The aim is to identify, among 11 crystals that contain indium, one with an estimated Vickers hardness of 6.1 GPa within 0.1 GPa, and to this end the candidates are calculated one at a time with PET-OMat-S in UPET.

Previous calculations supply the formation energy of all candidates considered here, which are listed in the following table.

| candidate | formation energy (eV/atom) |
|---|---|
| AlIn2B2Sb5 (C222_1) | 0.253 |
| AlInP2 (P-4m2) | −0.420 |
| In2SbAs (Pmn2_1) | −0.164 |
| Al2InP3 (P3m1) | −0.471 |
| Al2InP2N (I-4m2) | −0.478 |
| GaInN2 (P3m1) | −0.169 |
| In4SbP3 (Cm) | −0.169 |
| GaIn4Sb3As2 (Cm) | −0.159 |
| In3AsP2 (Imm2) | −0.229 |
| Ga2InSbAs2 (Imm2) | −0.211 |
| AlIn7Sb2As6 (Pm) | −0.204 |

Previous results for crystals that contain indium suggest an opposing trend: where the formation energy is higher, the estimated Vickers hardness is mostly lower, and the search draws on this. Starting with In3AsP2, the calculation gives an estimated Vickers hardness of 4.4 GPa. This falls short of the target, and the search therefore turns to a crystal with a lower formation energy, namely AlInP2 (−0.420 eV/atom). Its result is 5.7 GPa. The result lies below the target, so the next candidate should have a lower formation energy. This is Al2InP3, whose formation energy is −0.471 eV/atom, and it yields 6.1 GPa. With this result, the crystal in question is identified as the one that was sought, after three runs in total.